In this part we want to find the biaxial strain in the (001) plane at which the minimum direct gap of TiSi2O6 (C2) reaches 4.22 eV, within 0.01 eV. To answer this we ran calculations with PBE in ABINIT 10.8.3. The calculations could be done at -1.5, -0.75, 0, +0.75 and +1.5 % only.

The run at +0.75 % comes out at 4.19 eV. The result is too low. With only one point the direction is unclear, so we checked +1.5 % as well: 4.17 eV. We went in the wrong direction there. Switching to the other side, at 0 %, gives 4.22 eV. That is within the tolerance, so the search stops here.

Below is a table of all the runs mentioned above, kept in the order in which they were run.

```
strain (%),minimum direct gap (eV)
0.75,4.19
1.5,4.17
0,4.22
```